## Mean nearest-neighbour distance of SiGe5N8 (R-3m) as a function of biaxial strain in the (10-10) plane

Which biaxial strain in the (10-10) plane brings the mean nearest-neighbour distance of SiGe5N8 (R-3m) to 1.9143 Å, within 0.0020 Å? MACE-MPA-0 calculations in MACE are made at several settings to find out. Runs are available only at -2, -1, 0, +1 and +2 %.

At 0 %, the first result is 1.9213 Å. It is known that stretching a crystal usually moves its atoms apart. The value so far being too high, −1 % was chosen next and gave 1.9099 Å. Settings −1 % and 0 % are next to each other and their results enclose the target of 1.9143 Å. Neither is close enough. The closer of the two is −1 %, at 1.9099 Å. On a straight line between them, the target lies near −0.6 %.